At which share of Te replaced by S does the lattice parameter c of Sb4Te3Se3 (P2/m) come to 9.69 Å, within 0.03 Å? This was determined from LDA calculations in CP2K. Only a fixed set of settings can be used for the runs, namely 0, 33.3, 66.7 and 100 %.

At 100 %, a value of 9.29 Å is obtained. The first run was made at an extreme of the available settings, and its result was too low. Only settings on one side therefore remain, so 66.7 % was tried next. This gave 9.58 Å. Moving in the same direction, a run at 33.3 % was made, since the last step did not go far enough. It yields 9.70 Å. This meets the target: at 33.3 %, 9.70 Å is obtained, after three runs in total.